Search over biaxial strain in the (0001) plane for a target density in WS2 (P6_3/mmc)

The target is a density of 7.65 g/cm³ for WS2 (P6_3/mmc), with a tolerance of 0.03 g/cm³. We vary the biaxial strain in the (0001) plane and compute each setting with GFN1-xTB in tblite. Runs are possible only at 0, +1.5, +3 and +4.5 %, and the search therefore stays within this set.

The first run, at 0 %, gives 8.04 g/cm³.

So far the value is too high. We know that stretching a crystal usually lowers its density. The next run therefore uses +3 % and returns 7.66 g/cm³.

With this result inside the tolerance around the target of 7.65 g/cm³, the search concludes after two runs.